The task is to find the number of layers at which BN (Fmm2) has a minimum direct gap of 5.391 eV, within 0.040 eV. Calculations with HSE06@PBE in GPAW provide the answer. The structures come from an earlier relaxation with rev-vdW-DF2, not with the method used here. You can run the calculation only at 1, 2, 3 and 5 layers.

The first run, at 3 layers, gives 5.552 eV. The value is above the target. A single run gives no direction, so you try 5 layers next and get 5.394 eV. With this result the search is complete.